At which biaxial strain in the (100) plane does the density of SnSeS (P2_1/m) reach 5.283 g/cm³, within 0.010 g/cm³? We answer this with MACE-MPA-0+D3(BJ) calculations in MACE 0.3.16. The accessible settings are restricted to -1.6, -0.8, 0, +0.8 and +1.6 %.

A first calculation at 0 % yields 5.337 g/cm³.
The current value is too high, and stretching a crystal usually lowers its density. The search therefore moves to +1.6 %, with 5.229 g/cm³.
A linear estimate from the last two runs points to about +0.80 %. We run the nearest setting, +0.8 %, and obtain 5.281 g/cm³.
This is within tolerance, and the search ends.

The following table collects all runs above, in order of execution.

```
strain (%)  density (g/cm³)
0                     5.337
1.6                   5.229
0.8                   5.281
```